You wanted to know what biaxial strain in the (001) plane brings the volume per atom of ZnTe (zinc blende) to 28.2 Å³, give or take 0.1 Å³. I ran PBEsol calculations in Quantum ESPRESSO 7.5 to find out. The set-up only allows runs at -1.5, 0, +1.5 and +3 %, so I can't check any intermediate values.

To begin with I did a run at 0 % and got 27.9 Å³. So far the value had come out too low. As stretching a crystal usually gives it more volume, the sensible next step was +1.5 %, and that run gave 28.2 Å³. That falls within the tolerance, so no further runs were needed.